Target minimum direct gap of K2TaNbO6 (P4/mmm): scan over pressure

This search looked for the pressure at which K2TaNbO6 (P4/mmm) had a minimum direct gap of 2.117 eV, within 0.009 eV. All runs used PBE in VASP. The available settings were 0, 5, 10 and 15 GPa, and no runs were made at other values.

The search began with a run at 0 GPa and a result of 1.933 eV. The opening run sat at one end of the range of settings, and its result was too low. That left settings on one side only, and the run at 5 GPa that followed gave 2.002 eV.

Drawing a straight line through the last two results gave about 13.3 GPa for the target. The run at 15 GPa, the nearest possible setting, gave 2.120 eV. This met the requirement, and no further runs were made.